The task: find the biaxial strain in the (110) plane at which TiAu4 (I4/m) has a density of 16.818 g/cm³, within 0.020 g/cm³. We calculate with mBEEF in VASP. The answer has to come from a fixed set of settings, because runs are possible only at 0, +0.8, +1.6 and +2.4 %.

Our first setting is 0 %. It gives 16.857 g/cm³. So far the result is too high. We know that stretching a crystal usually lowers its density. This points us to +1.6 %, and the run there gives 16.658 g/cm³. Between 0 % and +1.6 % the value crosses the target, so +0.8 % comes next. It yields 16.759 g/cm³. No available setting meets the tolerance. The target of 16.818 g/cm³ falls between 0 % and +0.8 %, of which 0 % comes closer with 16.857 g/cm³. Interpolating linearly between them, we expect the target at roughly +0.32 %.